Target: a lattice parameter a of 2.9803 Å for AlBiO3 (Pmm2), within 0.0060 Å, reached by adjusting the pressure. Method: PBE, in GPAW 26.7.0. Within this protocol, a run can be made at each of 0, 3, 6 and 12 GPa, and at no setting outside this list.

The first run, at 0 GPa, gives 3.0372 Å.

The present result is too high, and pressure usually shortens the lattice parameters. This points to 3 GPa as the next setting. There the value comes out at 3.0090 Å.

From the last two results a linear estimate of 6.1 GPa follows. The nearest available setting to this is 6 GPa, which gives 2.9828 Å.

This value satisfies the tolerance, so the protocol stops at this point.